# Matching a chosen formation energy within crystals that contain magnesium

The search covers 16 crystals that contain magnesium, looking for a formation energy of −0.63 eV/atom give or take 0.10 eV/atom. Each candidate is calculated in turn, with PBE+D3 in SIESTA. The volume per atom of every candidate is already known from earlier calculations. The values are these.

| candidate | structure | volume per atom (Å³) |
|---|---|---|
| Mg3AsP | Pmm2 | 22.9 |
| CaMgF4 | Cmcm | 13.5 |
| MgZnSe2 | R3m | 24.8 |
| MgZn2O3 | Cm | 12.2 |
| MgCd2O3 | Cm | 15.1 |
| Mg8As4Br3Cl | R-3m | 22.6 |
| MgSiP2 | I-42d | 21.0 |
| MgZnNF | P-6m2 | 12.2 |
| CaMgF4 | Cmc2_1 | 12.8 |
| Mg3Cd4Te6Se | Cm | 33.4 |
| MgHgSe2 | P3m1 | 27.6 |
| MgCdHgTe3 | C222 | 34.0 |
| MgZnSiO4 | Imma | 9.8 |
| Mg2Cd3HgTe6 | C2 | 34.0 |
| MgZn4Te5 | R3m | 30.1 |
| Mg4TeSe3 | P-43m | 28.1 |

Among crystals that contain magnesium, a larger volume per atom has mostly gone with a higher formation energy in earlier results. The search uses this as a guide, within crystals that contain magnesium.

MgHgSe2 is calculated first and gives −0.80 eV/atom. Too low. The next candidate should have a larger volume per atom, so Mg4TeSe3 (28.1 Å³) is tried. It gives −1.17 eV/atom. For Mg4TeSe3, the result moved away from the target rather than towards it. Volume per atom is therefore not the whole story. The search continues. Since the value is too low, Mg3Cd4Te6Se is chosen for its larger volume per atom of 33.4 Å³. Its result is −0.60 eV/atom. This crystal is the one sought. The search is complete after three runs.